This search looked for the biaxial strain in the (001) plane at which Al4As3P (Pmm2) had a mean nearest-neighbour distance of 2.461 Å, within 0.001 Å. All runs used PBE in CP2K 2026.2. Only the settings 0, +1, +2 and +3 % were accessible to the calculations.

The search began with a run at 0 % and a result of 2.436 Å. The next setting followed from physics: stretching a crystal usually moves its atoms apart. As the value was too low, we ran +1 %, which gave 2.444 Å. The last two runs, joined by a straight line, pointed to about +3.1 %. The next run was therefore made at +3 %, the nearest available setting, and gave 2.461 Å. With this result inside the tolerance, the search was complete after three runs.